At which pressure does the lattice parameter c of NbRuN2 (P4/mmm) reach 4.303 Å, within 0.002 Å? Calculations with PBE in VASP are used to find it. The available settings are 0, 3, 6, 9 and 12 GPa, and runs at any other setting are not possible.

Run 1, at 0 GPa: 4.315 Å.

The result so far is too high, and pressure usually shortens the lattice parameters. This points to 6 GPa. Result: 4.291 Å.

From the last two runs, a linear estimate gives roughly 3.0 GPa. The closest setting that can be used is 3 GPa. It yields 4.303 Å.

This matches the target within tolerance. Three runs in total.